**Adjusting the biaxial strain in the (001) plane to obtain a chosen volume per atom for Sr2RuO4 (I4/mmm)**

The aim is to find the biaxial strain in the (001) plane at which the volume per atom of Sr2RuO4 (I4/mmm) reaches 13.72 Å³, within 0.02 Å³. Calculations with SevenNet-l3i5 in SevenNet 0.13.0 are used to answer this. Runs can be performed at -2.4, -1.6, -0.8 and 0 %, and at no settings in between.

The first run, at 0 %, gives 14.08 Å³.

At this point the result is too high. It is known that stretching a crystal usually gives it more volume. This points the search toward -0.8 %, where the value is 13.96 Å³.

A straight line through the last two runs reaches the target at about -2.40 %. The nearest available setting is -2.4 %, which gives 13.72 Å³.

This is within the tolerance of the target, so the search ends here.